## A prescribed longitudinal speed of sound for Mg2Si (antifluorite) and the biaxial strain in the (001) plane required to reach it

The following question is considered: at which biaxial strain in the (001) plane is a longitudinal speed of sound of 7.779 km/s obtained for Mg2Si (antifluorite), within 0.010 km/s? It is answered by calculations with PBEsol in Quantum ESPRESSO 7.5. The settings open to calculation are restricted to -2.4, -1.6, -0.8 and 0 %.

A value of 7.681 km/s results from the first run, at 0 %. A value that is too low was obtained in the first run, which used the end point of the range of settings. The remaining settings all lie on one side of it, and −1.6 % is taken next. It gives 7.876 km/s. From a straight line through the two most recent results, the target is expected at about −0.80 %. At −0.8 %, the closest setting available, 7.784 km/s is obtained. Since this falls within the tolerance, the search is complete, three runs having been made.